Determination of the strain along [100] under uniaxial stress that sets the band gap of Hf3TiO8 (Immm)

Question: at which strain along [100] under uniaxial stress does the band gap of Hf3TiO8 (Immm) reach 2.530 eV, within 0.009 eV? Calculations with PBEsol in VASP 6.6.1 are used to answer it. The available settings are restricted to -3, -1.5, 0, +1.5 and +3 %.

At -1.5 %, the first calculation yields 2.624 eV. Since the value is too high and its dependence on the setting is not yet known, a second run is made at 0 %. It gives 2.584 eV.

Fitting a straight line to the last two results puts the target near +2.0 %. The run is made at +1.5 %, the nearest available setting, and gives 2.535 eV. With this result inside the tolerance of the target, the search is complete.